It is to be determined at which strain along [001] under uniaxial stress a uniaxial stress of 2.0 GPa ± 0.4 GPa is obtained for AlN (zinc blende). PBE calculations are run in VASP 6.6.1 for this. Only the settings -2, -1, +1 and +2 % can be used for the runs.

First, +2 % is tried. This gives 3.8 GPa. It is known that more stretching needs more tensile stress. With the current value too high, the search was therefore moved to +1 %, which gave 1.9 GPa. With this, the target of 2.0 GPa is met within the tolerance, and the search is ended.